### Which of the carbon-doped crystals has the wanted gap between filled and empty levels

Which of these 9 carbon-doped crystals comes to a gap between filled and empty levels of 0.40 eV, within 0.03 eV? Each is calculated in turn with PBEsol using the unnamed plane-wave code.

The table lists the change in volume per atom of every candidate, taken from earlier calculations.

| candidate | crystal structure | defect | change in volume (%) |
|---|---|---|---|
| AlN | wurtzite | C-doped, +2.4% biaxial strain in the (0001) plane, cell of 48 atoms | 0.0 |
| Ta2O5 | Cmmm | C-doped, cell of 28 atoms | 0.2 |
| SiO2 | P4_2/mnm | C-doped, cell of 48 atoms | 1.3 |
| NaLiAsPN4 | I-4 | C-doped, cell of 32 atoms | 1.3 |
| Ga2AsN | P3m1 | C-doped, cell of 32 atoms | -0.7 |
| SiGe5N8 | I-4 | C-doped, cell of 28 atoms | 1.0 |
| Ge3N4 | I-43d | C-doped, cell of 28 atoms | 1.1 |
| ScAl2GaN4 | Pm | C-doped, +3% biaxial strain in the (010) plane, cell of 32 atoms | 0.7 |
| Sc5InN6 | C2/m | C-doped, cell of 24 atoms | 0.9 |

Earlier results for carbon-doped crystals show that those with a larger change in volume per atom mostly have a larger gap between filled and empty levels. This guides the choice among the candidates.

1. Starting with C-doped Ga2AsN, we obtain a gap between filled and empty levels of 0.00 eV.
2. Since the value falls short of the target, C-doped AlN follows, with a larger change in volume per atom of 0.0 %. It yields 0.41 eV.

That settles the search: this crystal is the one wanted.